**Selecting one of the crystals that contain caesium by its minimum direct gap**

Which of 11 crystals that contain caesium has a minimum direct gap of 2.993 eV, within 0.200 eV? The minimum direct gap is calculated for one candidate at a time with PBE+D3(BJ) in GPAW 26.7.0. The geometries come from a prior relaxation with PBEsol. The table lists the known mean atomic mass of every candidate.

```
candidate,structure,mean atomic mass (u)
Cs4MgAs2Cl12,R-3m,59.5
CsPbBr3,cubic perovskite,116.0
CsPbI3,P4/mbm,144.2
Cs2GeSnI6,P4/m,121.9
CsPH2O4,P2_1,28.7
Cs2AgSbI6,Fm-3m,125.7
CsPbBr3,I4/mcm,116.0
Cs2AgSbF6,Fm-3m,60.9
CsKS,half-Heusler,68.0
CsCl,CsCl type,84.2
Cs2AgSbCl6,Fm-3m,70.8
```

Earlier calculations on crystals that contain caesium show mean atomic masses and minimum direct gaps mostly moving in opposite directions: a higher mean atomic mass tends to come with a smaller minimum direct gap. The search relies on this. The search starts with Cs2GeSnI6, which yields 0.218 eV. The last result is below the target, so Cs2AgSbF6 follows, whose mean atomic mass of 60.9 u is lower. It yields 3.105 eV. This is the crystal the search was looking for. It took two runs.